Calculations with PET-MAD-S 1.6+D3(BJ) in UPET were used to determine at which strain along [001] under uniaxial stress the volume per atom of WSeS (Pm) came to 19.63 Å³, within 0.02 Å³. Runs were possible at 0, +0.75, +1.5 and +2.25 % and at no intermediate or further settings.

A first run was made at 0 % and gave 19.36 Å³.

The result up to this point had been too low. As stretching a crystal usually gives it more volume, +1.5 % lay on the side that should correct this, and it gave 19.62 Å³. The search was therefore finished, having reached 19.63 Å³ within the tolerance.